This memo reports a search among 12 films that contain tellurium for one with an electron affinity of 4.06 eV, to within 0.04 eV. Candidates are calculated one after another with PBEsol using Quantum ESPRESSO 7.5. For each candidate, the band gap is already known from earlier calculations:

| candidate | crystal structure | film | band gap (eV) |
|---|---|---|---|
| BaTe(110) | rock salt | 14.7 Å | 1.267 |
| Pb4TeSe3(100) | C2/m | 21.4 Å | 0.483 |
| HgTe(110) | zinc blende | 11.5 Å | 0.356 |
| HfGeTe4(110) | Cmc2_1 | 7.7 Å | 0.620 |
| MgZnHgTe3(11-20) | P3m1 | 9.0 Å | 1.438 |
| Zn3Te2S(10-10) | – | 11 Å, S at the surface | 1.355 |
| IrSbTe(100) | Pca2_1 | 6.4 Å | 0.430 |
| ZnCdTe2(11-20) | R3m | 6.6 Å | 1.519 |
| CdHg2Te3(11-20) | P3m1 | 6.9 Å | 0.940 |
| ZnCd3Te4(010) | Cm | 11.3 Å | 1.569 |
| MgCdTeS(11-20) | P3m1 | 6.5 Å | 2.020 |
| Zn4TeS3(11-20) | P3m1 | 5.9 Å | 2.178 |

As earlier results for films that contain tellurium show, a larger band gap usually means a smaller electron affinity. Candidates are chosen with this in mind.

1. A first calculation for ZnCd3Te4(010) returns 3.73 eV.
2. Too low. Moving to a smaller band gap, the next candidate is BaTe(110) (1.267 eV), which gives 2.71 eV.
3. BaTe(110) goes against the rule of thumb, showing that band gap does not fully determine the result. Further candidates follow. With the result too low, the search moves to HgTe(110), whose band gap is 0.356 eV, a smaller value. It yields 4.45 eV.
4. The next choice follows a straight line through the last two results, which reaches the target at a band gap near 0.560 eV. Nearest remaining is HfGeTe4(110) (0.620 eV), with 4.22 eV.
5. From the last two results, a linear estimate calls for a band gap of roughly 0.804 eV. Next is CdHg2Te3(11-20), with 0.940 eV, returning 4.05 eV.

That matches the target of 4.06 eV, and the search ends after five runs.